Among 10 carbon-doped crystals that contain nitrogen, we look for one whose gap between filled and empty levels equals 0.08 eV to within 0.01 eV. The gap between filled and empty levels is calculated with PBEsol in VASP, one candidate after another. Before starting, we list the change in volume per atom of each candidate, which is known from earlier calculations.

| candidate | crystal structure | defect | change in volume (%) |
|---|---|---|---|
| AlBN2 | Pm | C-doped, cell of 32 atoms | 2.023 |
| Sc2Al3InN6 | P31m | C-doped, cell of 36 atoms | 0.853 |
| YSc3AlN5 | Cm | C-doped, cell of 30 atoms | 0.717 |
| Si2GeN4 | Cc | C-doped, cell of 28 atoms | 1.162 |
| ScAl5N6 | Cm | C-doped, cell of 36 atoms | 0.752 |
| YSc7N8 | P2/m | C-doped, cell of 32 atoms | 0.778 |
| Sn3N4 | P6_3/m | C-doped, cell of 28 atoms | 1.302 |
| YScAl2N4 | R-3m | C-doped, cell of 32 atoms | 0.771 |
| Sc5InN6 | P-3m1 | C-doped, cell of 36 atoms | 0.629 |
| YSc2N3 | Immm | C-doped, cell of 30 atoms | 0.720 |

Within carbon-doped crystals that contain nitrogen, earlier results show that a larger gap between filled and empty levels is mostly found together with a larger change in volume per atom, and we let this guide the choice.

For the first candidate, C-doped Sc5InN6, the gap between filled and empty levels comes to 0.00 eV. As the last result is too low, we pick C-doped YSc7N8, whose change in volume per atom of 0.778 % is larger, and find 0.00 eV. Since the value is too low, the search turns to a larger change in volume per atom, choosing C-doped Sc2Al3InN6 (0.853 %). It gives 0.08 eV. The result lies close enough to the target of 0.08 eV, and this crystal is therefore the one sought.